Finding the biaxial strain in the (001) plane that gives Cs2MnFeS4 (Imm2) a chosen volume per atom

This section finds the biaxial strain in the (001) plane at which Cs2MnFeS4 (Imm2) has a volume per atom of 28.26 Å³, within 0.08 Å³. The runs use PBE in GPAW. The available runs are limited to -3, -2, -1 and 0 %.

The search starts at 0 %. This gives 29.79 Å³.

So far the value is too high. It is known that stretching a crystal usually gives it more volume. The search therefore moves to -1 %, which gives 29.27 Å³.

By a linear estimate from the last two runs, the target lies at about -2.9 %. The next run is at -3 %, the closest setting. It gives 28.24 Å³.

The result is close enough to the target. The search took three runs.